Goal: a maximum zone-centre phonon frequency without LO shift of 552.4 cm⁻¹, within 9.0 cm⁻¹, among 14 crystals that contain oxygen. The maximum zone-centre phonon frequency without LO shift comes from PBEsol calculations in Quantum ESPRESSO 7.5, one candidate at a time.

The mean nearest-neighbour distance of each candidate is known from earlier calculations and is listed below.

| candidate | structure | mean nearest-neighbour distance (Å) |
|---|---|---|
| SrTi2SnO6 | P4mm | 2.008 |
| BaZrAl2O6 | P4/mmm | 1.998 |
| HfTi3O8 | C222 | 1.937 |
| BaSrTiO4 | I4mm | 2.152 |
| GaHO2 | Pnma | 1.387 |
| ZrHf3O8 | P-42m | 2.067 |
| SrMgO4 | I422 | 1.808 |
| YAsO3 | R3m | 1.881 |
| AlInCu2O4 | P-3m1 | 1.891 |
| NbRuO4 | Cmmm | 1.997 |
| Si3SnO8 | Immm | 1.803 |
| GaAsO3 | R3m | 1.841 |
| SrNb2O6 | P4/mmm | 2.044 |
| RbO | Immm | 2.140 |

Earlier results for crystals that contain oxygen show that those with a larger mean nearest-neighbour distance mostly have a lower maximum zone-centre phonon frequency without LO shift. This guides the choice of the next candidate. The calculation for Si3SnO8, the first candidate, gives 913.1 cm⁻¹. Too high, so I pick AlInCu2O4, whose mean nearest-neighbour distance is larger at 1.891 Å. Its result is 753.9 cm⁻¹. A linear estimate from the last two results gives a mean nearest-neighbour distance of about 2.002 Å. The closest remaining candidate is BaZrAl2O6 (1.998 Å). Its result is 859.9 cm⁻¹. BaZrAl2O6 does not follow the rule of thumb: its result moved away from the target. So mean nearest-neighbour distance is not the whole story. The search goes on. Since the value is too high, a larger mean nearest-neighbour distance is needed. RbO has 2.140 Å and gives 839.4 cm⁻¹. The result is above the target. I turn to a crystal with a larger mean nearest-neighbour distance, BaSrTiO4 (2.152 Å), which gives 547.2 cm⁻¹. That matches the target of 552.4 cm⁻¹, and the search stops after five runs.